### Control of Fermi velocity in HfTe2 (CdI2 type) by pressure

At which pressure does the Fermi velocity of HfTe2 (CdI2 type) come to 6.1 ×10⁵ m/s, within 0.1 ×10⁵ m/s? This question is addressed by PBE+D3(BJ) calculations performed with GPAW. The search is restricted to the discrete settings 0, 2, 4, 6 and 8 GPa.

The first calculation, at 0 GPa, gives 5.1 ×10⁵ m/s.

The starting setting lay at the end of the available range and produced a value that was too low. Only settings on one side are thus admissible, and 4 GPa, tested next, gives 6.2 ×10⁵ m/s.

Agreement with 6.1 ×10⁵ m/s is thus achieved within the tolerance, concluding the search after two runs.